Choosing the biaxial strain in the (001) plane for a target mean nearest-neighbour distance in Al2Ni2CuAg (Amm2)

This section looks for the biaxial strain in the (001) plane that brings the mean nearest-neighbour distance of Al2Ni2CuAg (Amm2) to 2.4530 Å within 0.0020 Å. Each run is a PET-MAD-S 1.6 calculation in UPET. You can pick from 0, +1.2, +2.4 and +3.6 %, and no other settings are possible for the runs.

At 0 %, our first calculation gives 2.4232 Å. It helps to remember that stretching a crystal usually moves its atoms apart. Our value is too low, so +1.2 % is the next setting on the right side, and it gives 2.4384 Å. From the last two runs, a linear estimate puts the target at roughly +2.4 %. We run at +2.4 %, as close as we can get, and obtain 2.4540 Å. This is within the tolerance of the target, so the search stops here.